**Matching a target volume per atom among crystals of four elements**

Question: which of 11 crystals of four elements reaches a volume per atom of 18.417 Å³, within 0.600 Å³? Candidates are taken one by one and calculated with LDA in SIESTA. Below, the candidates are listed with their known mean atomic masses.

```
candidate      structure  mean atomic mass (u)
Li2MnSnS4          I-42m                 39.47
Ni3PtSi3Ge            Pm                 66.01
GaIn2SbN2           P3m1                 74.86
W3MoTe4S4             Pm                107.18
ZnPbSbAs      I2_12_12_1                117.32
Al5In2Sb2As5         R3m                 70.19
Cs2CdHgCl6         Fm-3m                 79.15
CdSiGe2Te5          P3m1                102.64
Ge2BiSb3Te8          R3m                124.31
Sc2ZrNbAg4          Pmm2                 88.19
NiPd2RuSi4            Pm                 60.62
```

Earlier results for crystals of four elements show that those with a higher mean atomic mass mostly have a larger volume per atom. This guides the choice of the next candidate. For ZnPbSbAs, the first candidate, the result is 28.682 Å³. Too high, so a lower mean atomic mass is wanted next. GaIn2SbN2, with 74.86 u, gives 18.225 Å³. GaIn2SbN2 meets the target with 18.225 Å³, after two runs.